# Identifying, among crystals that contain oxygen, a crystal with a given Young's modulus

Which of 12 crystals that contain oxygen comes to a Young's modulus of 245.4 GPa, within 8.0 GPa, was determined through successive LDA calculations in VASP 6.6.1, one candidate per run.

Values of the volume per atom from earlier calculations are available for all candidates and are given in the table.

```
candidate  structure  volume per atom (Å³)
KNbO3            R3m                12.759
AgNO3           R-3c                11.773
Sc2AlGaO6      P-6m2                10.400
SiGeO4          Cmmm                 8.441
CuScO2          R-3m                12.231
ScAlBi2O6         R3                11.895
MgZn2CdO4      P-4m2                12.400
Mg4HgO5         Immm                10.181
HfO2        P4_2/nmc                10.523
AlGaAu2O4       R-3m                11.228
Ba6GeSnO2      Fm-3m                29.590
Li2SO3            Cc                10.002
```

For crystals that contain oxygen, earlier calculations indicate that the Young's modulus is mostly lower where the volume per atom is larger. The search made use of this.

A calculation for Sc2AlGaO6, the first candidate, yields 258.4 GPa.

This is too high, so a crystal with a larger volume per atom is taken next: AlGaAu2O4, with a volume per atom of 11.228 Å³. It gives 190.7 GPa.

Too low a value calls for a smaller volume per atom, so HfO2, with 10.523 Å³, follows and gives 246.4 GPa.

This crystal is therefore the one that was sought, and the search ended there.